This work finds, by SevenNet-l3i5 calculations with SevenNet, the biaxial strain in the (001) plane for which the volume per atom of Hf2N (rutile) equals 15.923 Å³ to within 0.030 Å³. Runs are available at 0, +1.2, +2.4 and +3.6 % and at no intermediate values.

We start at 0 % and obtain 15.525 Å³. Because stretching a crystal usually gives it more volume, a result that is too low points to +2.4 % as the next setting. This run gives 15.931 Å³. Since this matches the target of 15.923 Å³ within the tolerance, no further runs are needed.